The search looks among 12 films with (11-20) faces that contain arsenic for one with an ionisation energy of 5.438 eV, within 0.020 eV. Each candidate is calculated in turn with LDA in GPAW 26.7.0. Before the calculations, all structures were relaxed with PBE. The following table shows the band gap for each candidate, taken from earlier calculations.

```
candidate            crystal structure                    film  band gap (eV)
AlGaBiAs(11-20)                    R3m                   4.3 Å            1.3
In2AsP(11-20)                      R3m                   6.4 Å            0.6
Ga4SbAsP2(11-20)                     –  8 Å, As at the surface            1.2
AlGaInAs3(11-20)                  P3m1                   4.2 Å            1.7
Ga3SbAs2(11-20)                   P3m1                  10.4 Å            0.6
AlGaSbAs(11-20)                   P3m1                   8.5 Å            1.0
GaInAsP(11-20)                    P3m1                   6.2 Å            1.0
In2SbAs(11-20)                    P3m1                   9.1 Å            0.8
Ga2SbAs(11-20)                     R3m                  10.6 Å            0.4
Ga2In2SbAsN2(11-20)                  –  7 Å, Sb at the surface            0.2
AlGaAsN(11-20)                    P3m1                   5.3 Å            0.7
Cd2AsCl(11-20)                    P3m1                   9.0 Å            0.6
```

The search was guided by earlier results for films with (11-20) faces that contain arsenic. In these, the ionisation energy is mostly higher where the band gap is larger. The first candidate is AlGaBiAs(11-20). Its ionisation energy is 5.190 eV. This lies below the target. A larger band gap is needed. AlGaInAs3(11-20) has 1.7 eV and gives 5.425 eV. This crystal is therefore the one sought.